## Choosing among crystals of space group R-3m that contain oxygen by their Grüneisen parameters

Problem: find a crystal among 10 crystals of space group R-3m that contain oxygen with a Grüneisen parameter of 1.45, within 0.03. Method: calculate the Grüneisen parameter with PBEsol in VASP 6.6.1, candidate by candidate.

Earlier calculations give the formation energy of each candidate, as listed in the table below.

| candidate | formation energy (eV/atom) |
|---|---|
| KLaO2 | -2.7264 |
| Cu3AgO2 | -0.3531 |
| LaOF | -3.9299 |
| KYO2 | -2.8689 |
| InAgO2 | -1.1068 |
| Ba2CuClO2 | -2.1942 |
| Ba2CuIO2 | -2.0507 |
| CaMgO2 | -2.8653 |
| KScO2 | -2.8622 |
| CdHgO2 | -0.7338 |

For crystals of space group R-3m that contain oxygen, earlier results show that formation energy and Grüneisen parameter mostly move in opposite directions: a higher formation energy usually means a smaller Grüneisen parameter. The choice follows from this.

The search starts with Ba2CuIO2, which gives 1.09. The value falls short of the target, which points to a crystal with a lower formation energy. KYO2 has -2.8689 eV/atom, and its calculation gives 1.44. Its value matches the target of 1.45 within the tolerance, and the search stops after two runs.